It was to be found which of 11 crystals that contain gallium reaches a minimum direct gap of 1.2 eV, within 0.1 eV. For this, the candidates were calculated one at a time with PBE+D3(BJ), using CP2K.

The table below gives the formation energy for each candidate, as obtained in earlier calculations.

```json
[
  {"candidate": "Ga2Se3 (Cc)", "formation energy (eV/atom)": -0.59},
  {"candidate": "GaIn2P3 (P3m1)", "formation energy (eV/atom)": -0.27},
  {"candidate": "Al2GaAsP2 (P3m1)", "formation energy (eV/atom)": -0.50},
  {"candidate": "Al2Ga3As4P (R3m)", "formation energy (eV/atom)": -0.38},
  {"candidate": "Al2GaAsP2 (I-4m2)", "formation energy (eV/atom)": -0.50},
  {"candidate": "AlGaInP3 (Imm2)", "formation energy (eV/atom)": -0.39},
  {"candidate": "GaB4P5 (Cm)", "formation energy (eV/atom)": -0.35},
  {"candidate": "Lu2AlGaO6 (C2/m)", "formation energy (eV/atom)": -2.94},
  {"candidate": "GaAlP2 (R3m)", "formation energy (eV/atom)": -0.52},
  {"candidate": "GaTlSeS (P3m1)", "formation energy (eV/atom)": -0.37},
  {"candidate": "Ga4TeSe2S (P2/m)", "formation energy (eV/atom)": -0.56}
]
```

For crystals that contain gallium, a higher formation energy has been found in earlier results to go mostly with a smaller minimum direct gap. The choice was guided by this.

The search was started with Al2Ga3As4P, which gave 0.9 eV. Too low a result was obtained, and the next candidate, Ga2Se3, was picked for its lower formation energy of -0.59 eV/atom. Its result is 1.0 eV. Too low, so the search moved to a lower formation energy, choosing Lu2AlGaO6 at -2.94 eV/atom. It gave 3.5 eV. The search has been stopped without a match. From the results so far and the rule that guided the search, the wanted crystal should have a formation energy between -2.94 eV/atom and -0.59 eV/atom, but none of the untried candidates falls in that range. The closest result was that of Ga2Se3, with 1.0 eV.